At what pressure does the volume per atom of In5Bi3 (I4/mcm) come to 27.469 Å³, within a tolerance of 0.100 Å³? Calculations with PET-OMat-S in UPET are used to find out. Calculations for this entry are available only at 0, 1, 2 and 4 GPa.

A first calculation at 0 GPa returns 29.855 Å³. Given that pressure lowers the volume per atom, a result that is too high calls for a move toward 1 GPa. The run there gives 29.185 Å³. By a linear estimate from the last two runs, the target should lie near 3.6 GPa. Using the closest available setting, 4 GPa, gives 27.532 Å³. The value is close enough to the target of 27.469 Å³, which ends the search after three runs.